Goal: which of 13 films with (110) faces has an electron affinity of 1.98 eV, within 0.20 eV? Electron affinity calculated one candidate at a time, with LDA in Quantum ESPRESSO. Relaxation was done separately, with r2SCAN. Band gap of the candidates, from earlier calculations:

| candidate | crystal structure | film | band gap (eV) |
|---|---|---|---|
| LaSO(110) | Cmce | 10.7 Å | 1.73 |
| SiO2(110) | C222_1 | 4.4 Å | 5.53 |
| BP(110) | zinc blende | 9.6 Å | 0.37 |
| Ba2S3(110) | I4_1md | 8.3 Å | 2.02 |
| MgTe2(110) | Pa-3 | 12.4 Å | 0.89 |
| Na2PtH6(110) | Fm-3m | 7.7 Å | 3.52 |
| GeO2(110) | I-42d | 9.0 Å | 2.27 |
| SnO2(110) | rutile | 13.5 Å | 0.89 |
| SrCl2(110) | fluorite | 22.0 Å | 4.37 |
| In2SbAs(110) | I-42d | 6.7 Å | 0.27 |
| LaVO4(110) | I4_1/amd | 10.5 Å | 2.84 |
| SnC(110) | zinc blende | 8.9 Å, H-capped | 1.75 |
| CdSe(110) | zinc blende | 11.0 Å | 1.05 |

Among films with (110) faces, earlier results link a larger band gap to a smaller electron affinity in most cases. The choice follows this.

First candidate: CdSe(110). Electron affinity: 4.81 eV. Too high. Next comes Na2PtH6(110), whose band gap is larger at 3.52 eV. Its result is 2.79 eV. From the last two results, a straight line points to a band gap of about 4.51 eV. Ran SrCl2(110) (4.37 eV): 2.00 eV. The crystal we looked for is found. The search ends.